Screening crystals of four elements for a target minimum direct gap

Among 13 crystals of four elements, the aim is a minimum direct gap of 8.0 eV within 0.2 eV. Candidates are calculated one after another with B3LYP in VASP. All calculations use structures relaxed beforehand with r2SCAN. Known values of mean atomic mass for all candidates:

```
candidate    structure  mean atomic mass (u)
CaMgC2O6           R-3                  18.4
Sr2TiSnO6       P4/mmm                  43.8
CaHgC2O6           R-3                  36.1
Zr2TiGeO8           Cm                  35.9
Al2Ga3InN6       P-4m2                  38.5
Ga6SbAsP4         C222                  61.6
ZrTi2Pb3O9          Pm                  63.5
BaTi2SnO7         Imma                  42.2
Ba2TiSnO6       P4/mmm                  53.7
BaHfTi2O7         Imma                  47.6
Zr2HfPb3Se9       P3m1                 112.9
Sr2TiSnO6         I4/m                  43.8
Cd3TeSeS          Imm2                  96.0
```

For crystals of four elements, earlier results point to a trend: a higher mean atomic mass mostly comes with a smaller minimum direct gap. The choice of candidates follows it.

1. The first candidate is BaHfTi2O7, with a minimum direct gap of 4.4 eV.
2. This is too low, so a crystal with a lower mean atomic mass comes next: CaMgC2O6, whose mean atomic mass is 18.4 u. It gives 7.9 eV.

With this crystal found, the search is complete after two runs.